**Picking, from films that contain bromine, a crystal with a chosen electron affinity**

Using GPAW and r2SCAN, the electron affinity of 12 films that contain bromine is calculated candidate by candidate until one reaches 5.5 eV within 0.1 eV. For each candidate, the band gap from earlier calculations is listed here.

| candidate | crystal structure | film | band gap (eV) |
|---|---|---|---|
| BaBr2(001) | Pnma | 19.7 Å | 4.905 |
| Rb2CuBr2Cl2(001) | Cmce | 10.7 Å | 0.814 |
| CdBiS2Br(100) | C2/m | 19.9 Å | 1.093 |
| CsGeBr2Cl(010) | Cm | 12.0 Å | 2.971 |
| RbBrO3(11-20) | R3m | 12.3 Å | 4.577 |
| K2PtBr6(111) | Fm-3m | 17.3 Å | 1.455 |
| Cs2MgCdBr6(10-10) | P-3m1 | 19.7 Å | 4.001 |
| H4BrN(110) | P-43m | 5.6 Å | 4.454 |
| KAgBr2(10-10) | P-3m1 | 11.0 Å | 2.694 |
| Cs2SeBr6(111) | Fm-3m | 18.5 Å | 2.192 |
| SrHBr(100) | P4/nmm | 12.5 Å | 4.351 |
| Cs2SnBr6(111) | Fm-3m | 12.5 Å | 2.046 |

For films that contain bromine, a larger band gap mostly goes with a smaller electron affinity, as earlier results show. We use this to choose.

We begin with K2PtBr6(111) and obtain 5.1 eV. Too low, then. Next is CdBiS2Br(100), whose band gap of 1.093 eV is smaller, and it yields 4.2 eV. Here the rule of thumb fails: CdBiS2Br(100) lies further from the target, so more than band gap matters. The search proceeds. To bring the value up, the next candidate has a smaller band gap: Rb2CuBr2Cl2(001) (0.814 eV). It returns 5.5 eV. With this crystal the search ends after three runs.